For ZrTiO4 (P-4m2), I searched for the pressure that gives a density of 5.425 g/cm³ within 0.010 g/cm³, using calculations with PBE in Quantum ESPRESSO. Only 0, 2, 4 and 8 GPa could be used as settings in my runs.

The first calculation was at 4 GPa, and the result was 5.308 g/cm³.

Because pressure raises the density, and my value was too low, I tried 8 GPa next and obtained 5.426 g/cm³.

Since this lies within the tolerance, I took it as the final result and stopped.

If I interpolate between the runs, exactly 5.425 g/cm³ would be reached at about 7.97 GPa.